### Searching over the strain along [001] under uniaxial stress to reach a target minimum direct gap for SiGeN2O (Cm)

In this example we wanted to know at which strain along [001] under uniaxial stress the minimum direct gap of SiGeN2O (Cm) reached 3.608 eV, within 0.010 eV. We answered this with PBEsol calculations in VASP 6.6.1. We could only run calculations at -2.4, -1.2, 0, +1.2 and +2.4 %, so we limited the search to these settings.

Our first run was at 0 %. It gave 3.554 eV.

That was too low. To learn which way the value changed, we ran a second calculation at −1.2 %, which gave 3.602 eV. This met the target of 3.608 eV within the tolerance, so we stopped.